### Tuning the density of BaSr2Ti3O9 (P-3m1) through the biaxial strain in the (0001) plane

To find the biaxial strain in the (0001) plane that gives BaSr2Ti3O9 (P-3m1) a density of 5.364 g/cm³ (within 0.009 g/cm³), I ran VASP 6.6.1 with r2SCAN at several settings. We can only run it at 0, +0.75, +1.5 and +2.25 %.

I started at 0 %. That gave 5.419 g/cm³. The value is too high. From physics, stretching a crystal usually lowers its density. So the next run uses +0.75 %. The result is 5.362 g/cm³. This lies within the tolerance of the target. The search took two runs.